Locating the biaxial strain in the (010) plane that yields a desired density for Cu5AgPt2 (Cmmm)

This section locates the biaxial strain in the (010) plane at which the calculated density of Cu5AgPt2 (Cmmm) equals 12.929 g/cm³, within 0.010 g/cm³. All runs use PBEsol in VASP. No setting other than -1.5, -0.75, 0, +0.75 and +1.5 % can be sampled.

The search begins at 0 %, with a result of 13.036 g/cm³. The value obtained so far is too high. It is known that stretching a crystal usually lowers its density, so the search moves to +0.75 % and obtains 12.981 g/cm³.

Drawing a straight line through the last two results points to about +1.46 %. The run at +1.5 %, closest to this, gives 12.927 g/cm³. The search is complete after three runs, since this value matches the target within the tolerance.

For reference, each run is listed below in order of execution.

```
strain (%)  density (g/cm³)
0                    13.036
0.75                 12.981
1.5                  12.927
```